Which of 12 crystals that contain rhenium has a density of 8.542 g/cm³, within 0.200 g/cm³? The density is calculated for one candidate at a time with r2SCAN+rVV10 in VASP 6.6.1.

For all candidates the mean atomic mass is available in advance:

```
candidate,mean atomic mass (u)
Re2S4Cl5 (P1),61.6
ReSnSe4 (P2/m),103.5
ReTeS (P6_3mc),115.3
ReMoS4 (P-6m2),68.4
Re2SeS3 (P3m1),91.3
ReTeS (R3m),115.3
PdReTe2Se2 (Pm),117.6
ReMoTe3S (P3m1),116.2
NbReTe3S (P3m1),115.7
ReMo3Se8 (Pmm2),92.2
PdReS4 (Imma),70.1
ReTe2Cl12 (P-1),57.8
```

For crystals that contain rhenium, earlier calculations indicate that the density is mostly higher where the mean atomic mass is higher. The selection of candidates follows this trend.

The search begins with ReMoS4, which gives 6.295 g/cm³. The result falls short of the target. The next candidate is therefore ReMo3Se8, whose mean atomic mass is higher at 92.2 u, and it yields 7.420 g/cm³. Linear estimation from the last two results points to a mean atomic mass near 115.9 u. NbReTe3S, whose mean atomic mass is 115.7 u, is the closest left, and it gives 7.905 g/cm³. The value lies below the target, so PdReTe2Se2, whose mean atomic mass of 117.6 u is higher, is calculated next, giving 8.573 g/cm³. This crystal meets the target within the tolerance and is the one sought, found after four runs.